The question is which of 15 crystals of space group Fm-3m has a density of 5.42 g/cm³, within 0.20 g/cm³. The density is calculated with PBE+U in VASP, one candidate at a time.

For all candidates, the mean atomic mass is known beforehand:

```
candidate  mean atomic mass (u)
CaMoPb2O6                  64.6
Ba2TiSnO6                  53.7
TiSnPb2O6                  67.7
CaV2O6                     26.4
Ba2CaMoO6                  50.7
CaNb2O6                    35.8
Zn6WO8                     46.9
Ba2ZrTiO6                  51.0
ZrTiGe2O6                  38.0
HfTiPb2O6                  73.7
MnZn6O8                    38.3
CaTa2O6                    55.3
Sr2TiSnO6                  43.8
CaSb2O6                    42.2
La2AlFeO6                  45.7
```

For crystals of space group Fm-3m, earlier results suggest that a higher mean atomic mass usually comes with a higher density, so the choice follows that trend. First up is TiSnPb2O6, which gives 8.42 g/cm³. That is too high, so a crystal with a lower mean atomic mass comes next: CaSb2O6, whose mean atomic mass is 42.2 u. It gives 5.16 g/cm³. From a linear estimate, the target should be near a mean atomic mass of 44.2 u. Among the remaining crystals, Sr2TiSnO6 (43.8 u) is closest and gives 5.49 g/cm³. Close enough: this is the crystal that was wanted.